Using PBEsol in VASP, I looked for the biaxial strain in the (001) plane at which the density of states near the Fermi level of SrVBi2 (I4/mmm) equals 0.65 states/eV per atom to within 0.01 states/eV per atom. The settings available to me were limited to -1.5, -1, -0.5 and 0 %.

I started at 0 % and got 0.56 states/eV per atom. Because I had started at an extreme setting and fallen short, there was only one direction left to go. I moved to −1 % and obtained 0.62 states/eV per atom.

By a straight line through the last two points, the target should lie around −1.50 %. At −1.5 %, the nearest setting, the result is 0.65 states/eV per atom. This falls within the tolerance, and I stopped there.